At which shear strain between [001] and [110] does the band gap of AlAs (zinc blende) come to 2.223 eV, within 0.010 eV? We answer this with rMGGAC calculations in VASP. Structures come from an earlier relaxation with r2SCAN. At present, runs can be done only at 0, +1.2, +2.4 and +3.6 %.

The first result, at 0 %, is 2.249 eV. Result of the first run: too high, at the end of the range of settings. The search therefore continues on the one remaining side, with +1.2 %, which gives 2.193 eV. No setting meets the target. 0 % and +1.2 % are neighbours and bracket 2.223 eV, yet both miss the tolerance. Closest: 0 %, at 2.249 eV. Linear interpolation places the target near +0.6 %.